To find the pressure that brings the lattice parameter a of B2AsN (P-4m2) to 2.985 Å (tolerance 0.002 Å), we ran a series of r2SCAN calculations in VASP. Only the settings 0, 2, 4 and 8 GPa are accessible in the present set of runs.

The first run, at 0 GPa, gives 2.991 Å. At this stage the result was too high. It is known that pressure usually shortens the lattice parameters, so 4 GPa was chosen next, giving 2.971 Å. From a straight line through the two most recent points, the target lies at roughly 1.2 GPa. At 2 GPa, the closest setting available, we obtain 2.981 Å. No setting reached the target of 2.985 Å. The neighbouring settings 0 GPa and 2 GPa bracket it, but neither result lies within the tolerance. The closest is 2 GPa, with 2.981 Å, and linear interpolation between the two results places the target at about 1.2 GPa.